A mean nearest-neighbour distance of 2.1812 Å, within 0.0009 Å, is targeted for Ba2ZrTiO6 (P4/mmm) by varying the strain along [001] under uniaxial stress. All runs were made in the unnamed code with r2SCAN. The available settings are limited to 0, +1, +2 and +3 %.

Starting at +3 %, the result is 2.1935 Å.

The value so far is too high. Since stretching a crystal usually moves its atoms apart, the next run uses +1 %, which gives 2.1842 Å.

From a straight line through the two most recent results, the target should be met near +0.4 %. The run was made at 0 %, the nearest possible setting, giving 2.1795 Å.

Neither 0 % nor +1 % gives a result within tolerance, although the target of 2.1812 Å lies between them and no setting exists in between. The nearer of the two is 0 %, at 2.1795 Å. Interpolating linearly, the target would be reached at about +0.4 %.